Identifying, among crystals of space group R-3m, a crystal with a given density of states near the Fermi level

Which of 8 crystals of space group R-3m comes to a density of states near the Fermi level of 0.179 states/eV per atom, within 0.010 states/eV per atom, was determined through successive HSE06 calculations in the unnamed code, one candidate per run. All calculations start from geometries that had been relaxed with r2SCAN. Each candidate's mean atomic mass, which is known in advance, appears in the following table.

| candidate | mean atomic mass (u) |
|---|---|
| CuPd | 85.0 |
| Hf2Ti2C3N | 62.8 |
| Pt4B | 158.2 |
| AgPd | 107.1 |
| PdPt | 150.8 |
| ZnBe6Ni | 22.3 |
| ZrTiC2 | 40.8 |
| AuPd | 151.7 |

Earlier results for crystals of space group R-3m show that those with a higher mean atomic mass mostly have a higher density of states near the Fermi level, and this trend guided the choice.

Starting with PdPt, the calculation gives a density of states near the Fermi level of 1.190 states/eV per atom. The result lies above the target, and the search moves to a lower mean atomic mass. For ZnBe6Ni (22.3 u) the calculation yields 0.158 states/eV per atom. A linear estimate from the two latest results places the target near a mean atomic mass of 24.9 u. The nearest remaining crystal is ZrTiC2 (40.8 u), which yields 0.105 states/eV per atom. The outcome for ZrTiC2 runs counter to the expected trend, so the mean atomic mass cannot be the sole guide. As the value is below the target, Hf2Ti2C3N is chosen next for its higher mean atomic mass of 62.8 u, and it gives 0.175 states/eV per atom. This crystal is therefore the one that was sought, and the search ended there.